The target is a refractive index of 2.532 for ZnSe (zinc blende), within 0.009. To find the share of Zn replaced by Be that gives it, runs with PBEsol in VASP 6.6.1 were made. For this search, the permitted settings are 25, 50, 75 and 100 % and no others.

Starting at 100 %, the calculation yields 2.474. Because the opening run already used the outermost setting and came out too low, the search could move in one direction only. The next run used 50 %, with the result 2.586. The last two runs, joined by a straight line, point to about 74 %. Taking the nearest setting, 75 %, gives 2.531. This lies within the tolerance, and the search ends here.